**Finding the pressure that gives HgS (zinc blende) a target mean nearest-neighbour distance**

For HgS (zinc blende), I need the pressure that brings the mean nearest-neighbour distance to 2.555 Å, within 0.002 Å. The runs use SevenNet-0 in SevenNet 0.13.0. My choice is limited to 0, 1, 2 and 3 GPa.

Starting point 0 GPa. Result: 2.603 Å.

I need to correct a value that is too high. Given that pressure usually brings the atoms closer together, the setting to try is 2 GPa. It yields 2.568 Å.

The last two points, joined by a straight line, put the target near 2.7 GPa. Closest available: 3 GPa. It gives 2.554 Å.

This result is within the tolerance, so no further runs are needed.